We search among 11 crystals that contain cadmium for one with a mean nearest-neighbour distance of 2.12 Å within 0.03 Å, computing one candidate after the other with MACE-MPA-0 in MACE. The table below lists the known mean atomic mass of each candidate.

| candidate | structure | mean atomic mass (u) |
|---|---|---|
| InCd2PO2 | I4/mmm | 67.1 |
| Cd2TeS | R3m | 96.1 |
| GaCd2AgO4 | Aem2 | 58.3 |
| Li2Nb2CdO7 | I4/mmm | 35.3 |
| Cd2MoSiO6 | Fm-3m | 44.5 |
| Li8Cd4PdSn3 | Pm-3m | 60.5 |
| AlGaIn2Cd2O8 | R3m | 48.5 |
| Cd2Sn3O8 | C2/m | 54.5 |
| Al2Cd3HgPd2 | Pm | 100.6 |
| Ti2Cd | I4/mmm | 69.4 |
| LuCd | CsCl type | 143.7 |

For crystals that contain cadmium, earlier results link a higher mean atomic mass mostly to a larger mean nearest-neighbour distance. We pick candidates with this in mind.

AlGaIn2Cd2O8 comes first. Its mean nearest-neighbour distance is 2.04 Å.

The value lies below the target, so the next candidate has a higher mean atomic mass: Cd2Sn3O8 at 54.5 u, giving 2.11 Å.

That matches the target 2.12 Å within the tolerance, and the search stops at this crystal after two runs.